For TaNbCN (P3m1), we look for the biaxial strain in the (10-10) plane that brings the density to 9.425 g/cm³, allowing a tolerance of 0.007 g/cm³. Each run is a PBEsol calculation in Quantum ESPRESSO. Calculations can be run only at the settings -3.6, -2.4, -1.2 and 0 %.

We begin at 0 %, which gives 9.368 g/cm³. We know that stretching a crystal usually lowers its density. With the current value too low, this points to -1.2 % as the next setting, and the run there gives 9.423 g/cm³. This is within the tolerance, so the search ends here.